A band gap of 1.5 eV, within 0.2 eV, is to be found among 12 crystals of three elements. Calculations with PBE0 in VASP 6.6.1 are carried out for one candidate at a time. Prior to these calculations, the structures had been relaxed with r2SCAN. The mean atomic mass of each candidate is already known and is listed in the table below.

```
candidate,mean atomic mass (u)
GaIn5As6 (P-4m2),91
In3P2N (I-4m2),70
Hf3GeO8 (P-43m),61
Na3CrCl6 (P-31c),33
HfSnO4 (Cm),60
Zn6Se5S (R3),68
GaCuO2 (R-3m),41
ZrPdGe (half-Heusler),90
MnCdS2 (Cm),58
RbK2Bi (Heusler),93
LuVO4 (I4_1/amd),48
ZrSiC2 (P3m1),36
```

Earlier results for crystals of three elements show that those with a higher mean atomic mass mostly have a smaller band gap. This is used to guide the choice of candidates.

For the first candidate, ZrSiC2, the calculation gives 2.2 eV. A crystal with a higher mean atomic mass is needed because the last value is too high. The choice falls on GaCuO2 (mean atomic mass 41 u), which gives 3.2 eV. The result for GaCuO2 moved away from the target, contrary to the rule of thumb, so the mean atomic mass evidently does not account for everything. The search is continued. To lower the result, a crystal with a higher mean atomic mass is required, and HfSnO4, with 60 u, is selected. It gives 5.0 eV. The result obtained for HfSnO4 does not follow the expected trend and moves away from the target. Hence the mean atomic mass is not all that counts, and additional candidates are calculated. Since the value exceeds the target, a candidate with a higher mean atomic mass is chosen, namely RbK2Bi (93 u). The calculation yields 1.4 eV. For RbK2Bi, a value of 1.4 eV is found, which lies within the tolerance, and the search ends after four runs.